# Locating the share of Mg replaced by Zn at which MgSiN2 (Pna2_1) attains a prescribed lattice parameter b

For MgSiN2 (Pna2_1), the aim is to find the share of Mg replaced by Zn at which the lattice parameter b comes to 6.296 Å within 0.010 Å. Calculations with PET-OMAD-S, carried out in UPET, settle the matter. Only the settings 0, 25, 50, 75 and 100 % are open to calculation, which means that the value in question has to be located within this fixed set.

Starting at 0 %, one obtains 6.477 Å. The search began at an end of the available settings, where the result proved too high. With every remaining option on the opposite side, the natural next step was 25 %, and it produced 6.414 Å. A linear estimate from the last two results places the target at about 72 %, so the next run is made at 75 %, the closest setting available, and gives 6.301 Å. This meets the target 6.296 Å within the tolerance, which concludes the search after three runs.